The aim was a mean nearest-neighbour distance of 2.458 Å for Pd6Si2Ge (P-6), to within 0.001 Å, by adjusting the pressure. The calculations used PBEsol in GPAW 26.7.0. It should be said that the calculations are restricted to 0, 3, 6 and 9 GPa.

At 0 GPa, the calculation gives 2.477 Å. At this point the result is too high. It is known that pressure usually brings the atoms closer together, so the search moves to 3 GPa. This gives 2.467 Å. Drawing a straight line through the two most recent points puts the target near 5.7 GPa, so the next run is at 6 GPa, the closest setting available, and it yields 2.458 Å. That is close enough to the target of 2.458 Å, and the search concludes after three runs.

For reference, the table below lists all runs described above, in the order in which they were made.

```
pressure (GPa)  mean nearest-neighbour distance (Å)
0                                             2.477
3                                             2.467
6                                             2.458
```